We ask at which strain along [111] under uniaxial stress the Poisson's ratio of BAs (zinc blende) reaches 0.1435, within 0.0010, and answer this with calculations using PBEsol in Quantum ESPRESSO. Only the settings 0, +1.5, +3 and +4.5 % enter the calculations, so the answer must come from among them.

At 0 %, the first calculation yields 0.1461. With the first run at the edge of the range and its value too high, every remaining candidate lies on one side. The search turns to +1.5 % and obtains 0.1394. Neither 0 % nor +1.5 % brings the result within the tolerance, although the target of 0.1435 lies between their values. The search therefore reports 0 % as the closest, with 0.1461, and estimates from a straight line between the two that the target lies at about +0.6 %.